Using VASP 6.6.1 at the LDA level, I search 11 crystals of space group I4mm for a formation energy of −0.2410 eV/atom, with a tolerance of 0.0600 eV/atom, calculating one candidate at a time. The table gives the mean nearest-neighbour distance of every candidate, as obtained in earlier calculations.

| candidate | mean nearest-neighbour distance (Å) |
|---|---|
| YSc2In2N5 | 2.2387 |
| ZrTi3Ge2 | 2.6496 |
| Ni6SbSe2 | 2.3692 |
| YSc2Al2N5 | 2.0674 |
| SrRhGe3 | 2.5752 |
| YBiTeO2 | 2.4639 |
| InBiTeO2 | 2.4290 |
| YSc2Ga2N5 | 2.0886 |
| InBiSeO2 | 2.3843 |
| Ge3Sn2TeSe4 | 2.7205 |
| LaRhSi3 | 2.5077 |

Among crystals of space group I4mm, a larger mean nearest-neighbour distance has mostly gone with a higher formation energy in earlier results, and I rely on this to choose among the candidates.

For the first candidate, YBiTeO2, the calculation gives −2.2026 eV/atom. With the result below the target, I move to Ge3Sn2TeSe4, whose mean nearest-neighbour distance of 2.7205 Å is larger. The calculation gives −0.2571 eV/atom. Ge3Sn2TeSe4 meets the target with −0.2571 eV/atom, reached after two runs.